The question was which of 9 films with (001) faces has an ionisation energy of 6.98 eV, to within 0.20 eV. I calculated the ionisation energy for one candidate at a time with PBE0@PBE in GPAW. These calculations start from structures relaxed earlier with PBE.

For each candidate, the band gap is known from earlier work, and I've listed it below.

```
candidate    crystal structure                    film  band gap (eV)
AgCl(001)            rock salt                  14.0 Å          3.258
SiGe(001)                 C2/m        10.2 Å, H-capped          2.501
PbS(001)             rock salt                   6.0 Å          2.944
KIO4(001)               I4_1/a                  13.0 Å          5.296
KF(001)              rock salt                   5.4 Å          7.663
BiS2(001)                 C2/m                  22.0 Å          2.468
SiO2(001)             P4_12_12                   8.8 Å          6.269
HfSnO4(001)             P2_1/c                  10.8 Å          4.668
Ge3SO5(001)                  –  11 Å, S at the surface          3.543
```

Earlier results for films with (001) faces show that those with a larger band gap mostly have a higher ionisation energy, and I used that to guide the choice. I started with KF(001), which came out at 8.13 eV. Being above the target, this pointed towards a smaller band gap, so I took SiO2(001) next, with a band gap of 6.269 eV, and got 9.92 eV. So SiO2(001) broke the rule of thumb by moving away from the target, and the band gap isn't all that matters. The search carries on from here. Since the result is above the target, I picked AgCl(001), whose band gap is smaller, at 3.258 eV. It came out at 7.10 eV. So this is the crystal in question, and the search ended after three runs.